Electron affinity as a selection criterion for films with (11-20) faces

Calculations with revPBE in SIESTA 5.4.2 are carried out on 10 films with (11-20) faces, one at a time, to find one with an electron affinity of 3.3 eV, within 0.1 eV. The crystal structures used in these calculations had previously been relaxed with PBEsol.

Values of the band gap from earlier calculations are available for each candidate and are shown in the table below.

| candidate | crystal structure | film | band gap (eV) |
|---|---|---|---|
| MnCdTe2(11-20) | P-3m1 | 4.1 Å | 0.7 |
| MgSnAs2(11-20) | R3m | 8.6 Å | 0.7 |
| MoSi3C4(11-20) | P3m1 | 4.6 Å | 0.2 |
| Hf2SN2(11-20) | P6_3/mmc | 3.6 Å | 1.2 |
| ScZnAlO4(11-20) | R3m | 8.0 Å | 3.4 |
| GaAlN2(11-20) | P3m1 | 9.4 Å | 2.5 |
| In2AsN(11-20) | P3m1 | 3.9 Å | 1.6 |
| ZnHgTeSe(11-20) | R3m | 4.3 Å | 2.0 |
| Tl3AsSe3(11-20) | R3m | 4.9 Å | 1.8 |
| GeTe(11-20) | R3m | 12.5 Å | 0.6 |

For films with (11-20) faces, previous results indicate that the electron affinity is mostly smaller where the band gap is larger. The next candidate is chosen on this basis.

Starting with Hf2SN2(11-20), the result obtained is 4.0 eV.

The target has been exceeded, which calls for a larger band gap. The next candidate is ZnHgTeSe(11-20), with 2.0 eV, and the result is 3.3 eV.

With this result the search is complete after two runs. The crystal matches 3.3 eV within the tolerance.